Runs with PBE in Quantum ESPRESSO are used to find the pressure at which LiCl (rock salt) reaches a minimum direct gap of 6.7 eV. A deviation of up to 0.1 eV is accepted. Calculations can be done for 0, 2.5, 5 and 7.5 GPa and for no other setting.

At 7.5 GPa, the first run yields 7.2 eV.

The first run at an extreme setting gave a value that was too high. This leaves settings on one side only. We therefore try 2.5 GPa. The result is 6.7 eV. This is within the tolerance of the target, 6.7 eV. The search ends here, after two runs.